Calculations with PET-OMat-S, carried out in UPET for one candidate after another, are used to find which of 14 crystals of space group P-6 has a Young's modulus of 138.3 GPa within 8.0 GPa. Earlier calculations give the mean nearest-neighbour distance of each candidate, as listed in the following table.

| candidate | mean nearest-neighbour distance (Å) |
|---|---|
| Ru6SiGe2 | 2.4343 |
| Zr6SiSnB | 2.7126 |
| Zr3Co3SiGe2 | 2.5430 |
| Hf6SiSnB | 2.6684 |
| Hf3Co3SiGe2 | 2.5174 |
| ZrVRuN3 | 2.0883 |
| HfVN2 | 2.0555 |
| Hf6FeTeS | 2.6638 |
| Ti3Co3SiGe2 | 2.4232 |
| HfMoN2 | 2.1012 |
| Pd3W3Si2Ge | 2.4749 |
| TaV4WC6 | 2.1356 |
| Ti3Co3Si2Ge | 2.4250 |
| Cr6SiSnB | 2.2957 |

For crystals of space group P-6, earlier results link a larger mean nearest-neighbour distance to a lower Young's modulus in most cases. The choice of the next candidate follows this rule. We begin with Ti3Co3SiGe2, which gives 208.1 GPa. With the last value too high, Hf6FeTeS is taken next, as its mean nearest-neighbour distance (2.6638 Å) is larger. The calculation yields 139.1 GPa. The crystal sought is therefore this one, found within the tolerance of the target after two runs.